How the biaxial strain in the (0001) plane was adjusted to set the mean nearest-neighbour distance of ScInO3 (R-3)

For ScInO3 (R-3), we looked for the biaxial strain in the (0001) plane at which the mean nearest-neighbour distance was 2.095 Å, give or take 0.001 Å. We ran MACE-MPA-0 in MACE 0.3.16 at one setting after another. We could only run calculations at -1, -0.5, 0, +0.5 and +1 %, so we limited the search to these settings.

At -1 %, the first calculation gave 2.083 Å. At this point the value was too low. We knew that stretching a crystal usually moves its atoms apart, so we chose -0.5 % as the next setting, on the side that this pointed to. It gave 2.089 Å. We drew a straight line through the last two results. It crossed the target at about 0.00 %, so we ran the nearest available setting, 0 %, and got 2.095 Å. That result fell within the tolerance of the target, and we ended the search after three runs.